To find which of 11 crystals of three elements reaches a minimum direct gap of 0.41 eV (within 0.10 eV), I ran PBE0 in VASP on one candidate after another. Before these calculations, the geometries had already been relaxed with r2SCAN.

I started from the mean atomic mass, which is known for all candidates:

| candidate | structure | mean atomic mass (u) |
|---|---|---|
| In5SbP4 | I-4m2 | 82 |
| Sc5Al3N8 | R-3m | 26 |
| TiPdGe | half-Heusler | 76 |
| HfTi3O8 | Cm | 38 |
| La4NiO8 | Cmmm | 57 |
| ZrTiO4 | Pmmm | 34 |
| In3SbP2 | I-4m2 | 88 |
| LuVS4 | I4_1/amd | 59 |
| Cd5Se2S3 | Cm | 82 |
| TiSiC2 | P3m1 | 25 |
| In2SbAs | P-4m2 | 107 |

I chose the next candidate using a trend from earlier results: for crystals of three elements, a higher mean atomic mass mostly means a smaller minimum direct gap. I began with In3SbP2. Its minimum direct gap comes out at 1.21 eV. With the value too high, the next candidate is In2SbAs, with a higher mean atomic mass (107 u). It yields 0.38 eV. This crystal is the one I was searching for.